The task is to find, among 9 crystals of space group P-3m1, one with a density of 10.060 g/cm³, within 0.200 g/cm³. Candidates are calculated one by one with r2SCAN in the unnamed plane-wave code. The table lists the mean atomic mass of each candidate, which is already known:

| candidate | mean atomic mass (u) |
|---|---|
| Al2Cu | 39.2 |
| CaZn2Sb2 | 82.9 |
| TaV | 115.9 |
| Ag3Br2Cl | 86.5 |
| Co2IrSi6 | 53.2 |
| Al3CoNi2 | 42.9 |
| Zn2PbSe2S | 88.0 |
| LiTiSe2 | 53.2 |
| In3Ag | 113.1 |

We rely on a trend seen in crystals of space group P-3m1. There, the density is mostly higher when the mean atomic mass is higher. The trend applies only to crystals of space group P-3m1.

The first candidate is Al3CoNi2. Its density comes out at 6.136 g/cm³. This is too low. The next candidate should have a higher mean atomic mass. Zn2PbSe2S, at 88.0 u, gives 6.952 g/cm³. Since the result is too low, the next choice is TaV, with a higher mean atomic mass of 115.9 u. The calculation gives 11.899 g/cm³. A straight line through the two latest results hits the target at a mean atomic mass of roughly 105.5 u. The best match left is In3Ag with 113.1 u. Its value is 7.915 g/cm³. The range from 113.1 u to 115.9 u is where the wanted mean atomic mass should lie. That range follows from the results so far and the rule that guided the search. It contains no untried candidate. The closest result was 11.899 g/cm³, for TaV. The search ends here without a match.